**Selecting from films with (10-10) faces by electron affinity**

Target: an electron affinity of 3.47 eV, within 0.08 eV, among 9 films with (10-10) faces. Candidates are run one by one with PBEsol in Quantum ESPRESSO. Known band gap of the candidates, from earlier calculations, is listed below.

```
candidate,crystal structure,film,band gap (eV)
GeSn(10-10),wurtzite,"11.2 Å, H-capped",0.4
Li6SbAs(10-10),R-3m,6.5 Å,0.5
NbSiC2(10-10),P6_3mc,5.5 Å,0.2
Li2ZrF6(10-10),P-31m,4.3 Å,6.9
LaScO3(10-10),P6_3/mmc,9.7 Å,3.0
MgTe(10-10),wurtzite,11.9 Å,2.5
SiGe(10-10),wurtzite,"13.5 Å, H-capped",0.6
NaS(10-10),P-62m,17.6 Å,0.2
Sn2PbSe2S(10-10),P-3m1,10.9 Å,0.2
```

The choice is guided by earlier results for films with (10-10) faces: where the band gap is larger, the electron affinity is mostly smaller.

1. The search starts with GeSn(10-10), which gives 3.95 eV.
2. Too high. Next comes SiGe(10-10), with a larger band gap of 0.6 eV, giving 3.68 eV.
3. Too high, so next is MgTe(10-10), with its larger band gap (2.5 eV). It comes out at 3.43 eV.

This is the crystal that was sought, and the search ends.